The question addressed is which share of Al replaced by Si brings the lattice parameter c of BaAl4 (I4/mmm) to 11.1952 Å, within 0.0060 Å. Answers are obtained from PBEsol calculations carried out in the unnamed code. Calculations are available only at the following settings: 0, 2.08, 3.12 and 5 %.

The first run, at 0 %, gives 11.2218 Å. The initial calculation was made at an extreme setting and produced a value above the target. This leaves only settings on one side, and the search proceeds to 3.12 %, for which the result is 11.1701 Å.

According to a linear estimate based on the last two runs, the target should be met at about 1.6 %. At 2.08 %, the nearest setting that can be used, the result is 11.1985 Å. With this result inside the tolerance, the search is complete after three runs.